We have 8 sheets that contain antimony and want one whose energy above the bulk is 0.52 J/m², give or take 0.01 J/m². We calculate the energy above the bulk for one candidate after another with vdW-DF-cx in SIESTA. Here is the mean nearest-neighbour distance for each candidate, taken from earlier calculations.

| candidate | form | mean nearest-neighbour distance (Å) |
|---|---|---|
| GeSb2Te3Se | 2 layers | 2.949 |
| In2BiSb | 4 layers | 3.050 |
| BiSbBr6 | 2 layers | 2.856 |
| SnBiSbTe4 | single layer | 3.094 |
| GeSb2Te2Se2 | single layer | 2.884 |
| YBi2SbS6 | single layer | 2.702 |
| GeSnSb4Te8 | single layer | 3.027 |
| ScGeSbSe4 | 2 layers | 2.715 |

Here the mean nearest-neighbour distance helps us. For sheets that contain antimony, earlier results show that a larger mean nearest-neighbour distance mostly means a higher energy above the bulk, so we pick candidates accordingly.

Our first calculation, for In2BiSb, gives an energy above the bulk of 0.80 J/m².

Too high. We move to a smaller mean nearest-neighbour distance and take BiSbBr6, whose mean nearest-neighbour distance is 2.856 Å. It gives 0.21 J/m².

We take a linear estimate through the last two results: a mean nearest-neighbour distance of about 2.958 Å. The best match left is GeSb2Te3Se, at 2.949 Å, which gives 0.53 J/m².

Here we find it: this is the crystal we are after.